At what strain along [0001] under uniaxial stress does WMoSe3S (P3m1) arrive at a transverse strain of -0.066 %, give or take 0.020 %? The search below answers this with rev-vdW-DF2 calculations in VASP 6.6.1. Because runs can only be performed at -3, -1.5, +1.5 and +3 %, the question comes down to choosing among these settings.

The search begins at -3 %, where the result is 0.192 %. So far the result is too high. Physics offers a guide here: a crystal that is stretched in one direction usually shrinks across it. Following that hint, the next run uses +1.5 % and yields -0.062 %. With -0.062 % at +1.5 %, the target is met, and the search ends after two runs.